The target is an electron affinity of 4.037 eV for ZnSe (wurtzite), with a tolerance of 0.030 eV. The setting varied is the thickness of a film with (10-10) faces. Each run uses PBE in GPAW 26.7.0. Runs were possible only at the settings 3.5, 7, 10.5 and 14 Å.

A first calculation at 3.5 Å returns 3.531 eV.

Since the first setting lies at one end of the range, a result that is too low leaves only one side open. The search moves to 7 Å. This run gives 3.893 eV.

The target has not yet been reached in this direction. We go on to 10.5 Å. The result is 4.040 eV.

This value meets the target of 4.037 eV within the tolerance. The search is complete.